## Tuning the density of Ti2Mo2SiC3 (P6_3/mmc) by biaxial strain in the (0001) plane

At which biaxial strain in the (0001) plane does Ti2Mo2SiC3 (P6_3/mmc) have a density of 6.31 g/cm³, within 0.01 g/cm³? To be answered by PBE calculations in VASP 6.6.1. Runs are available only at -2.4, -1.6, -0.8 and 0 %.

The first calculation, at 0 %, gives 6.25 g/cm³. -0.8 % was chosen next because stretching a crystal usually lowers its density and the value so far is too low. It gives 6.31 g/cm³. The result is close enough to 6.31 g/cm³. Search ends.